## Crystals of space group Imm2 and the search for a wanted effective hole mass

Among 9 crystals of space group Imm2, we seek an effective hole mass of 0.72 mₑ, allowing a deviation of 0.04 mₑ. Calculations with r2SCAN in the unnamed code proceed one candidate at a time.

Previous calculations provide the band gap of all candidates, and the following table summarizes them.

| candidate | band gap (eV) |
|---|---|
| Al5SbAs4 | 1.24 |
| Al2InAsP2 | 1.69 |
| AlGaInAs3 | 0.97 |
| Ga5SbAs4 | 0.52 |
| BaSrCa2Sb2O | 1.09 |
| SiGeSnPbO8 | 1.21 |
| Cd5Hg2Te6Se | 0.55 |
| Al2In3As5 | 0.94 |
| YScAl2O6 | 4.36 |

Among crystals of space group Imm2, a larger band gap mostly goes with a larger effective hole mass, as earlier results show. The search uses this relation to choose its candidates. We begin with SiGeSnPbO8, which gives 1.47 mₑ. We are above the target and move to Ga5SbAs4, whose band gap of 0.52 eV is smaller. This gives 0.10 mₑ. The last two results, joined by a straight line, point to a band gap of about 0.83 eV. Of the candidates left, Al2In3As5 (0.94 eV) comes closest, and its calculation returns 0.15 mₑ. This result is too low, so we turn to a crystal with a larger band gap: BaSrCa2Sb2O, whose band gap is 1.09 eV. It gives 0.29 mₑ. After four runs, the search ends without a match. The results so far, together with the rule that guides the search, place the wanted crystal at a band gap between 1.09 eV and 1.21 eV, but none of the untried candidates falls in that range. The closest result belongs to BaSrCa2Sb2O, at 0.29 mₑ.